Finding the biaxial strain in the (001) plane that gives RbSO2F (P2_1/m) a target band gap

The task is to find the biaxial strain in the (001) plane at which the band gap of RbSO2F (P2_1/m) reaches 5.891 eV, within 0.004 eV. Each run is an mBJ calculation in VASP. A prior relaxation with PBEsol provided the crystal structures for these calculations. Calculations can be performed at -1, 0, +1 and +2 % only.

The search starts at 0 %, where the result is 5.867 eV. This is too low, and one run does not show which way to go. A second run at -1 % gives 5.837 eV. From the last two runs, a linear estimate places the target at about +0.8 %. At +1 %, the nearest setting available, the result is 5.890 eV. This is within the tolerance of the target, and the search ends after three runs.

Each run mentioned so far is listed below, ordered by the time it was made.

```
strain (%)  band gap (eV)
0                   5.867
-1                  5.837
1                   5.890
```